This section looks for the pressure at which the volume per atom of Ge3Sn3As8 (R-3m) comes to 24.15 Å³ (to within 0.04 Å³). The calculations use r2SCAN in the unnamed plane-wave code. Calculations can be run only at the following settings: 0, 0.5, 1 and 2 GPa.

Starting at 0.5 GPa, we obtain 24.35 Å³. The value so far is too high. Since pressure lowers the volume per atom, the next setting to try is 2 GPa, which gives 23.81 Å³. A linear estimate from the last two runs puts the target at roughly 1.06 GPa. We therefore run at 1 GPa, the closest available setting, and obtain 24.16 Å³. With 24.16 Å³ at 1 GPa, the result is close enough to 24.15 Å³, and the search ends after three runs.